This section searches for the biaxial strain in the (0001) plane that brings the Fermi velocity of VAl (WC type) to 3.514 ×10⁵ m/s, to within 0.005 ×10⁵ m/s, using PBEsol calculations in VASP 6.6.1. For this question the available settings are 0, +1.5, +3 and +4.5 %. No other values can be computed.

Starting at 0 %, the calculation gives 3.611 ×10⁵ m/s. The search began at the edge of the available settings, where the result came out too high. This leaves one direction open, and the run with +3 % gives 3.581 ×10⁵ m/s. Moving on in the same direction, the next run at +4.5 % gives 3.517 ×10⁵ m/s. This is within the tolerance of the target, so the search ends after three runs.